This search determines the biaxial strain in the (0001) plane that brings the minimum direct gap of GaN (wurtzite) to 1.739 eV, within 0.030 eV. Calculations use PBEsol and are performed in Quantum ESPRESSO 7.5. Runs are available only at the following settings: 0, +1.5, +3 and +4.5 %.

At +4.5 %, the calculated value is 1.328 eV. Run 1 was made at an extreme setting, and its result was too low. The search therefore continues on one side only, with +3 %. Result: 1.528 eV.

The last two results, joined by a straight line, put the target near +1.4 %. The run is made at +1.5 %, the closest available setting, and gives 1.734 eV. This meets the target within the tolerance, which concludes the search.